This section finds the strain along [100] under uniaxial stress at which the Fermi velocity of VWN2 (Imm2) comes to 4.29 ×10⁵ m/s, within 0.01 ×10⁵ m/s, using calculations with PBEsol in SIESTA 5.4.2. Calculations are available only at -3, -2, -1 and 0 %.

A first run at 0 % yields 4.11 ×10⁵ m/s.

At the first setting, which lies at the edge of the range, the value was too low. The search continues on the only side left, with −2 %, and the result is 4.30 ×10⁵ m/s.

The result is within the tolerance, and with that the search is complete after two runs.